Step by step: reaching a chosen volume per atom in Nb4CN3 (Pmm2) by changing the pressure

Here we search for the pressure that gives Nb4CN3 (Pmm2) a volume per atom of 10.954 Å³, with a tolerance of 0.020 Å³, by running PBE calculations in VASP. Runs are available at 0, 3, 6, 9 and 12 GPa and at no other settings.

The first run, at 0 GPa, gives 11.060 Å³. Our current value is too high. Because pressure lowers the volume per atom, the next run uses 3 GPa, and the result is 10.952 Å³. This lies within the tolerance, so we are done. For the exact value of 10.954 Å³, interpolation between the runs suggests about 2.94 GPa.